Target: a maximum zone-centre phonon frequency without LO shift of 336.2 cm⁻¹, within 30.0 cm⁻¹, from a pool of 15 crystals of space group P-6m2. Each run covers one candidate, using PET-OMat-S in UPET.

Known values of mean atomic mass for all candidates:

| candidate | mean atomic mass (u) |
|---|---|
| Sc2BeP2Te | 48.1 |
| Fe2CoPd | 69.3 |
| HfTaAl3C4 | 54.3 |
| HfV5N6 | 43.1 |
| Ni3Ge2 | 64.3 |
| AlCd3 | 91.1 |
| ZrNbC2 | 52.0 |
| V3Mn3Sn2 | 69.4 |
| RbBa2PCl2 | 77.0 |
| In3BrCl2 | 82.5 |
| Al7Co | 31.0 |
| NiCu11 | 63.1 |
| CoAg2Sn2 | 102.4 |
| AgSn2Bi2Sb | 147.5 |
| CdNi2Cu2Ge | 71.6 |

For crystals of space group P-6m2, earlier results mostly pair a higher mean atomic mass with a lower maximum zone-centre phonon frequency without LO shift. Candidates are picked with this in mind.

For HfV5N6, the first candidate, the result is 682.9 cm⁻¹. The value lies above the target. Next is In3BrCl2, whose mean atomic mass of 82.5 u is higher, and it gives 151.2 cm⁻¹. The linear estimate from the last two results is a mean atomic mass of about 68.8 u. Fe2CoPd, with 69.3 u, is nearest among those left and gives 234.9 cm⁻¹. A straight line through the last two results puts the target at a mean atomic mass of about 53.3 u. Of the candidates left, HfTaAl3C4 comes nearest with 54.3 u, and it gives 824.8 cm⁻¹. A linear estimate based on the last two results gives a mean atomic mass of about 66.7 u. Of the remaining crystals, Ni3Ge2 is closest at 64.3 u, and its result is 327.6 cm⁻¹. Here the search ends, since this is the crystal that was looked for.